To find the share of Ti replaced by Hf at which Ti3VO8 (Cm) has a formation energy of -2.873 eV/atom (within 0.020 eV/atom), I did a series of PBE runs with CP2K 2026.2. The calculations can only be run at 0, 33.3, 66.7 and 100 %.

Starting at 100 %, I obtained -3.251 eV/atom. The first run used a setting at one end of the range, and its result was too low. That leaves only the settings on one side, so I tried 33.3 % next, which gave -2.988 eV/atom. Drawing a straight line through the last two results gives about 4 % for the target. The closest setting I could use was 0 %, and there the result was -2.871 eV/atom. This meets the target of -2.873 eV/atom. The answer is therefore 0 %, with -2.871 eV/atom, found in three runs.

I've listed every run below in the order it was carried out.

```
share replaced (%)  formation energy (eV/atom)
100                                     -3.251
33.3                                    -2.988
0                                       -2.871
```